Calculations with PBE in CP2K are used to find, among 10 crystals that contain thallium, a crystal with an elastic constant C13 of 28.70 GPa, within 1.00 GPa. The candidates are treated one at a time. Earlier calculations provide the formation energy for every candidate. These values are collected below.

\begin{tabular}{lr}
\hline
candidate & formation energy (eV/atom) \\
\hline
CsTlBrCl (P4mm) & -1.50 \\
AlTlSb2 (P-4m2) & 0.00 \\
TlCd3 (R-3m) & 0.04 \\
KTlCl2 (P-3m1) & -1.49 \\
Tl3I2Br (P-6m2) & -0.85 \\
Tl2ICl (P4/mmm) & -0.92 \\
KTlI2 (P-3m1) & -1.18 \\
GaTlAsP (R3m) & -0.08 \\
AlTlSeS (P4/mmm) & -0.26 \\
Tl3BrCl2 (P-6m2) & -1.02 \\
\hline
\end{tabular}

The choice of candidates draws on earlier results for crystals that contain thallium, which indicate that a higher formation energy mostly goes together with a higher elastic constant C13.

For TlCd3, the first crystal considered, the elastic constant C13 comes out as 30.16 GPa. To lower the result, a candidate with a lower formation energy is selected, namely AlTlSb2 (0.00 eV/atom). It yields 28.37 GPa. As this value is within the tolerance of the target, the search is concluded, and this crystal is the one sought.